Question: which of the 9 crystals of space group Immm has a band gap of 9.68 eV, within 0.20 eV? I calculate the band gap with GLLB-SC in GPAW, one candidate at a time. Before these calculations I had relaxed all crystal structures with PBEsol.

I already have the mean atomic mass for each of them:

```
candidate  mean atomic mass (u)
MgZnCd2F8                 38.87
ZnCd2F6                   44.91
HfGe3O8                   43.70
Zn2CdO3                   48.53
Pb3Te2Se                 159.30
Y2AlN3                    41.14
HfTi3O8                   37.51
MgZn2O3                   33.84
Mg3ZnF8                   24.19
```

Among crystals of space group Immm, a higher mean atomic mass has mostly gone with a smaller band gap in earlier results, so I let the mean atomic mass guide my choice.

Run 1 is HfGe3O8, giving 3.58 eV. The result is too low. Next is Mg3ZnF8, with a mean atomic mass of 24.19 u, which is lower. It gives 9.72 eV. This is the crystal sought. Search finished after two runs.